At which pressure does the band gap of SnSiO4 (Cmmm) reach 1.959 eV, to within 0.020 eV? Calculations with PBEsol in Elk are used to find out. Before these calculations, the structures were relaxed with PBE. The choice of settings is limited to 0, 2, 4 and 8 GPa, and no further values can be calculated.

The search starts at 8 GPa. The result there is 2.156 eV.

With the first setting already at the limit of the range and its result too high, every remaining candidate lies on one side. Next in line is 2 GPa, with a result of 1.858 eV.

A straight line through the last two runs reaches the target at about 4.0 GPa. The nearest available setting is 4 GPa, which gives 1.960 eV.

This is within the tolerance of the target, and the search is complete.